Tuning the band gap of AlBN2 (Pmma) through the pressure

The pressure is varied until the band gap of AlBN2 (Pmma) lies within 0.01 eV of 2.25 eV. The band gap is obtained with rev-vdW-DF2 in VASP. Only the settings 0, 1.5, 3 and 4.5 GPa are available for calculation.

The search starts at 0 GPa, which gives 2.35 eV. At the starting setting, which lies at one end of the range, the value came out too high. All remaining candidates lie on one side of this setting. Of these, 1.5 GPa was run next. Its result is 2.30 eV.

A straight line through the last two runs reaches the target at about 3.0 GPa. The nearest available setting is 3 GPa, which gives 2.27 eV. A linear estimate gives about 4.0 GPa. The nearest setting that can be used is 4.5 GPa. It gives 2.25 eV. This result matches the target of 2.25 eV within the tolerance. The search ends here, after four runs.